Strain along [100] under uniaxial stress as a control on the density of BaHfGe2Cl (Cc)

At which strain along [100] under uniaxial stress would the density of BaHfGe2Cl (Cc) come to 6.53 g/cm³, within 0.01 g/cm³? We answered this with PET-MAD-S 1.6 runs in UPET. The available runs covered -2.4, -1.2, 0, +1.2 and +2.4 % and no other settings.

The first run, at 0 %, gave 6.42 g/cm³. So far the value had been too low. As stretching a crystal usually lowers its density, the search continued at -1.2 %, where the result was 6.47 g/cm³. Following a straight line through the previous two runs to about -2.6 %, we ran at the nearest setting, -2.4 %, and obtained 6.53 g/cm³. That result lay close enough to the target of 6.53 g/cm³, so no further runs were made.